Which share of Sb replaced by As gives AlGa2InSb4 (Cm) a mean nearest-neighbour distance of 2.470 Å, within 0.010 Å? Runs with PET-OMAD-S in UPET 0.3.1 are used to find it. Runs are available only at 0, 25, 50, 75 and 100 %.

The first run, at 25 %, gives 2.593 Å.

The value is above the target. The direction is not yet known. A second run at 50 % gives 2.532 Å.

A linear estimate from the last two runs puts the target near 75 %. The closest setting is 75 %, which gives 2.495 Å.

A straight line through the last two results meets the target near 92 %. The run at 100 % gives 2.471 Å.

This is within the tolerance of the target, so the search stops.